## Finding a target mean nearest-neighbour distance for Co2NiCu2 (R3m) by varying the biaxial strain in the (0001) plane

We want to find the biaxial strain in the (0001) plane at which Co2NiCu2 (R3m) has a mean nearest-neighbour distance of 2.471 Å, allowing 0.001 Å either way. Each run is a calculation with MACE-MPA-0 in MACE. Runs are available at -1.5, -1, -0.5 and 0 % and at no other settings.

We start at 0 % and get 2.481 Å. It helps to recall that stretching a crystal usually moves its atoms apart. With the value too high, this points us toward -0.5 %, which gives 2.477 Å. That was a step the right way but too small. Going on to -1 % gives 2.471 Å. We are now close enough to the target of 2.471 Å, and the search is complete after three runs.